The question is which thickness of a film with (001) faces gives AlAu2 (I4/mmm) a work function of 4.858 eV, within 0.009 eV. Runs at several settings with r2SCAN in the unnamed code answer it. For reference, the available settings are 4.4, 8.7, 13.1 and 17.4 Å, and no others.

A first run is made at 8.7 Å. The result is 4.706 eV. With the value too low and only one point so far, we add a run at 17.4 Å, which gives 4.861 eV. With 4.861 eV at 17.4 Å, the target is met.